We look for a crystal among 13 crystals of space group I4/mmm that contain aluminium with a maximum zone-centre phonon frequency without LO shift of 313 cm⁻¹, to within 10 cm⁻¹. Each candidate is calculated separately, using PET-OMAD-S in UPET 0.3.1. Earlier calculations have already provided the bulk modulus of these candidates. They are listed here.

```
candidate  bulk modulus (GPa)
Al3Cu                      89
NbAl3                     115
Al3W2                     158
Al6Cu2Ru                  108
Sc3AlN4                   214
Sc2AlC2                   127
AlTl5Bi6                   45
TaAl2Ru                   174
TiTaAl2                   130
Al4Ag3                     95
YSc2AlN4                  195
YAlIn2N4                  176
Al4Cu                      84
```

For crystals of space group I4/mmm that contain aluminium, earlier results suggest that the maximum zone-centre phonon frequency without LO shift is mostly higher when the bulk modulus is higher. The choice of candidates follows this trend.

The search begins with Al4Cu, whose maximum zone-centre phonon frequency without LO shift is 290 cm⁻¹.

Since the value is too low, we pick Al4Ag3, whose bulk modulus is higher at 95 GPa. The calculation gives 297 cm⁻¹.

Drawing a straight line through the last two results, we expect the target near a bulk modulus of 120 GPa. The closest remaining candidate is NbAl3 at 115 GPa, which gives 337 cm⁻¹.

The linear estimate from the last two results is a bulk modulus of about 103 GPa. We take Al6Cu2Ru, the nearest candidate left with 108 GPa, and obtain 318 cm⁻¹.

This crystal therefore meets the target of 313 cm⁻¹, and the search is complete after four runs.